Using PBEsol in the unnamed plane-wave code, we calculate the maximum zone-centre phonon frequency without LO shift of 12 crystals that contain germanium one by one until one reaches 807 cm⁻¹, within 20 cm⁻¹. For each candidate, the volume per atom is already known from previous calculations:

\begin{tabular}{lr}
\hline
candidate & volume per atom (Å³) \\
\hline
MgGeAsN (P3m1) & 17.892 \\
SrAgGe3 (I4mm) & 21.407 \\
SiGe2SnO8 (Immm) & 9.730 \\
Ge3Sn (P3m1) & 25.677 \\
TiGe3O8 (Pmmm) & 9.683 \\
GeSn2Pb4C (Pm) & 26.555 \\
Ti2SiGe (Cmmm) & 14.846 \\
Si3GeSn2C4 (R3m) & 14.373 \\
Ni4Si3Ge (R3) & 11.526 \\
CdGeO3 (R-3) & 11.344 \\
V2GeC (C2/m) & 11.793 \\
HfGeS4 (I4\_1/a) & 18.861 \\
\hline
\end{tabular}

To choose among the candidates, we use what earlier results for crystals that contain germanium show: a larger volume per atom mostly comes with a lower maximum zone-centre phonon frequency without LO shift.

First calculated is MgGeAsN, and the result is 684 cm⁻¹.

The result falls short, and the next choice is Ti2SiGe, whose volume per atom of 14.846 Å³ is smaller. It yields 364 cm⁻¹.

With Ti2SiGe the value moved away from the target. The volume per atom is a useful guide but not a complete one, so we continue. Since the result lies below the target, we turn to a crystal with a smaller volume per atom. This is TiGe3O8, at 9.683 Å³, and it gives 819 cm⁻¹.

The search ends with this crystal, after three runs.